Selecting one of the crystals that contain lithium by its band gap

Target: a band gap of 2.56 eV, within 0.20 eV. Candidates: 13 crystals that contain lithium. Each is calculated with LDA (VWN) in FLEUR MaX-R8.1, one at a time. Structures were taken from an earlier relaxation with PBEsol.

The mean atomic mass of each candidate is already known. It is listed below.

```
candidate      structure  mean atomic mass (u)
Li2O               Pn-3m                    10
Li8HfO6              R-3                    22
LiInC           P6_3/mmc                    45
Li2ICl              P3m1                    44
LiAgCl2             R-3m                    46
LiSnBi      half-Heusler                   112
LiGa               Fd-3m                    38
LiZnSb            P4/nmm                    65
LiBr           rock salt                    43
Cs2LiBiBr6         Fm-3m                    96
LiAu           CsCl type                   102
LiCdBi      half-Heusler                   109
LiPd2Ge          Heusler                    73
```

The choice is guided by earlier results for crystals that contain lithium. In these, the band gap is mostly smaller where the mean atomic mass is higher.

First candidate: LiInC. Result: 0.35 eV. This is too low. A crystal with a lower mean atomic mass is next: Li2O, with 10 u. It gives 2.69 eV. This is the crystal sought. The search ends after two runs.